### Looking for the biaxial strain in the (11-20) plane that gives Mg4Ta2O9 (P-3c1) the wanted strain normal to the plane

Goal for Mg4Ta2O9 (P-3c1): find the biaxial strain in the (11-20) plane at which its strain normal to the plane reaches 1.544 %, within 0.100 %. We calculate this with PBEsol in VASP 6.6.1. The available settings are limited to -2, -1, +1 and +2 %, and the answer must be sought among these.

Run 1 at −1 % gives 0.733 %. The value so far is too low. Since a crystal that is stretched in a plane usually gets thinner across it, the next run uses −2 %, which gives 1.482 %. Close enough to 1.544 %, so we're done.